The biaxial strain in the (100) plane that gives Sr2MnFeO6 (P4/mmm) a chosen strain normal to the plane

Runs with PBEsol in VASP search for the biaxial strain in the (100) plane that brings the strain normal to the plane of Sr2MnFeO6 (P4/mmm) to 1.005 %, within 0.100 %. At -1.6, -0.8, +0.8 and +1.6 % a run is possible, and at no other setting.

The first run, at +0.8 %, gives -0.488 %. Current value: too low. It is known that a crystal that is stretched in a plane usually gets thinner across it. Accordingly, -0.8 % comes next and gives 0.506 %. The last two results, joined by a straight line, point to about -1.60 %. At -1.6 %, the closest setting, the value is 1.025 %. Close enough to 1.005 %. The search stops after three runs.